## Finding the biaxial strain in the (11-20) plane that gives TaNbC2 (P-6m2) the wanted Fermi velocity

We want to find the biaxial strain in the (11-20) plane at which TaNbC2 (P-6m2) has a Fermi velocity of 3.39 ×10⁵ m/s, give or take 0.01 ×10⁵ m/s. To find it, we run PBEsol in Quantum ESPRESSO. We took the structures as relaxed with PBE and then ran the calculations on them. Runs exist for -2.4, -1.2, 0, +1.2 and +2.4 %. Those are the only settings we can pick from.

So first we try 0 %. That gives 3.30 ×10⁵ m/s.

The result is too low. To find out which direction helps, we make a second run at +2.4 %, which comes out at 3.25 ×10⁵ m/s.

We moved away from the target, so the next run is on the other side, at -2.4 %, giving 3.39 ×10⁵ m/s.

That is within the tolerance, so the search ends here, after three runs.

Putting it all together, this table shows each run in the sequence we did them.

```
strain (%)  mean Fermi velocity (×10⁵ m/s)
0                                     3.30
2.4                                   3.25
-2.4                                  3.39
```